For Nb (bcc), we search for the pressure that gives a mean nearest-neighbour distance of 2.825 Å within 0.002 Å. The calculations use PBEsol in Quantum ESPRESSO. Only the settings 0, 2, 4, 6 and 8 GPa are open to calculation.

The search begins at 0 GPa, where the result is 2.834 Å.

The value so far is too high. Since pressure usually brings the atoms closer together, the next run moves to 2 GPa, which gives 2.824 Å. This lies within the tolerance of the target, so the search ends.